# The pressure at which AlSb (zinc blende) reaches a target lattice parameter a

This section looks at the lattice parameter a of AlSb (zinc blende). We look for the pressure where it equals 6.03 Å, within 0.01 Å. All runs use r2SCAN in GPAW. The runs are limited to 0, 1.5, 3 and 4.5 GPa.

We begin with a run at 3 GPa. It gives 6.07 Å.

The value so far is too high. We know that pressure usually shortens the lattice parameters. So the next run used 4.5 GPa. It gave 6.03 Å.

That is close enough to the target of 6.03 Å. The search stops here.